We look for an elastic constant C33 of 206 GPa, within 20 GPa, among 13 crystals that contain nitrogen, calculating one candidate at a time with PET-MAD-S 1.6 in UPET. The table below lists the formation energy of every candidate, taken from earlier calculations.

```
candidate	structure	formation energy (eV/atom)
Pb2NCl	R-3m	-0.221
Y3ScIn4B4N12	P3m1	-0.564
Hf2Mo2CN3	R-3m	-0.937
GaIn4As3N2	R3m	-0.117
ZrTiN2	P4/mmm	-1.909
Al2GaAsN2	I-4m2	-0.683
InAlN2	R3m	-0.759
YIn4N5	R-3m	-0.370
B2PN	P-4m2	-0.341
Sc3AlN4	R-3m	-1.998
Ti2VCN2	I4/mmm	-1.517
YSc2In2N5	R3m	-1.249
Nb3Mo2N5	R-3m	-0.734
```

Earlier results for crystals that contain nitrogen show that those with a higher formation energy mostly have a lower elastic constant C33. We use this to guide the choice.

The calculation for Sc3AlN4, the first candidate, gives 469 GPa. This lies above the target. A crystal with a higher formation energy comes next, namely Hf2Mo2CN3 (-0.937 eV/atom), and the result is 424 GPa. The result is above the target, so we move to a higher formation energy. The crystal GaIn4As3N2, at -0.117 eV/atom, gives 161 GPa. A linear estimate from the last two results points to a formation energy near -0.257 eV/atom. The closest remaining candidate is Pb2NCl, at -0.221 eV/atom, which gives 99 GPa. This is a step in the wrong direction: Pb2NCl breaks the rule of thumb. More than formation energy matters here, and we keep looking. Since the value is too low, the next candidate has a lower formation energy: Al2GaAsN2 with -0.683 eV/atom, giving 200 GPa. After five runs, Al2GaAsN2 reaches 200 GPa, which meets the target of 206 GPa.